Given 10 crystals that contain hafnium, we look for one whose mean nearest-neighbour distance equals 2.1076 Å within 0.0200 Å, calculating candidates one by one with PET-OMAD-S in UPET 0.3.1. For all candidates, the mean atomic mass is available beforehand:

\begin{tabular}{lrr}
\hline
candidate & structure & mean atomic mass (u) \\
\hline
Hf2AlRu3 & P-3m1 & 115 \\
HfTi3O8 & Pm & 38 \\
Hf3GeO8 & P-43m & 61 \\
Hf2Ti3SiCN3 & Imm2 & 58 \\
HfWO4 & Cmmm & 71 \\
Hf3Pb3N8 & Imm2 & 91 \\
HfSi4C5 & P3m1 & 35 \\
Y2HfO5 & Cmcm & 55 \\
ZrHfN2 & C2/m & 74 \\
Hf3AlN & Cmcm & 115 \\
\hline
\end{tabular}

In earlier results for crystals that contain hafnium, crystals with a higher mean atomic mass mostly have a larger mean nearest-neighbour distance. This rule, which applies to crystals that contain hafnium, directs the search.

We begin with Hf3AlN and obtain 2.3487 Å. This result is too high. A crystal with a lower mean atomic mass is tried next. That is Hf3Pb3N8, with a mean atomic mass of 91 u. It gives 2.1525 Å. The result exceeds the target. We therefore choose ZrHfN2, whose mean atomic mass is lower (74 u), and obtain 2.2438 Å. ZrHfN2 does not follow the expected trend, and its result lies further from the target. Factors other than the mean atomic mass play a part. We continue. To bring the value down, the next candidate is Hf2Ti3SiCN3, with a lower mean atomic mass of 58 u. Its result is 2.1406 Å. A linear estimate based on the last two runs points to a mean atomic mass of about 53 u. Y2HfO5, at 55 u, is the nearest remaining choice and gives 2.1019 Å. The result meets the target of 2.1076 Å, so this is the crystal that was looked for.